At which biaxial strain in the (001) plane does the volume per atom of AlFe (CsCl type) come to 11.38 Å³, within 0.02 Å³? We find out with PBEsol in Quantum ESPRESSO. We can run the calculation only at -1.2, 0, +1.2 and +2.4 %.

The first run, at 0 %, gives 11.52 Å³. Here stretching a crystal usually gives it more volume. Our result is too high, so -1.2 % is the sensible next step. It yields 11.39 Å³. We are within the tolerance now, and the search stops after two runs.